The task is to find, among 10 crystals that contain hafnium, a crystal with a formation energy of -1.54 eV/atom, within 0.10 eV/atom. Candidates are calculated one at a time with PBE in Quantum ESPRESSO.

The mean nearest-neighbour distance of each candidate is known from earlier calculations and is listed below.

```
candidate      structure  mean nearest-neighbour distance (Å)
HfSi3O8               P2                                1.791
BaHfZn2           P4/mmm                                3.019
SrCaHf2O4F4           Pm                                2.176
HfCoNi              Imma                                2.568
Hf4CN               P2/c                                2.244
Hf2Ti2VN5           R-3m                                2.164
CsRbHfCl6          F-43m                                2.751
Sr2ZrHfO6         P4/mcc                                2.201
HfCo2        cubic Laves                                2.573
Hf4CN3             Pm-3m                                2.285
```

As a guide, earlier data on crystals that contain hafnium show that the formation energy is mostly higher for those whose mean nearest-neighbour distance is larger.

First, HfCoNi is calculated. Its formation energy is -0.40 eV/atom.

With the result too high, the search turns to a smaller mean nearest-neighbour distance. Hf4CN, with 2.244 Å, gives -0.94 eV/atom.

Drawing a straight line through the two latest results gives a mean nearest-neighbour distance of roughly 1.884 Å. Among the candidates left, HfSi3O8 (1.791 Å) is closest and gives -2.68 eV/atom.

Linear estimation from the last two results places the target near a mean nearest-neighbour distance of 2.088 Å. The closest remaining candidate is Hf2Ti2VN5, at 2.164 Å, which gives -1.54 eV/atom.

The result agrees with the target of -1.54 eV/atom within the tolerance. The search ends with this crystal.